I looked for the strain along [001] under uniaxial stress that brings the volume per atom of Na2CaOF2 (P4/mmm) to 17.07 Å³, within 0.01 Å³, using revPBE+D3(BJ) in CP2K 2026.2 and trying one setting after another. I should add that I can only run the calculations at -0.5, 0, +0.5 and +1 % and at nothing in between.

My starting point was 0 %, and the result there was 16.97 Å³.

The value so far was too low, and since stretching a crystal usually gives it more volume, the next setting had to lie on the side that corrects this. I chose +0.5 %, which gave 17.02 Å³.

From a linear estimate based on the last two runs, the target should lie near +1.00 %, so I went to the nearest available setting, +1 %, and got 17.07 Å³.

Since this lies within the tolerance, the search was complete after three runs.

The runs I mentioned are gathered in the following table, in the same order as I ran them.

| strain (%) | volume per atom (Å³) |
|---|---|
| 0 | 16.97 |
| 0.5 | 17.02 |
| 1 | 17.07 |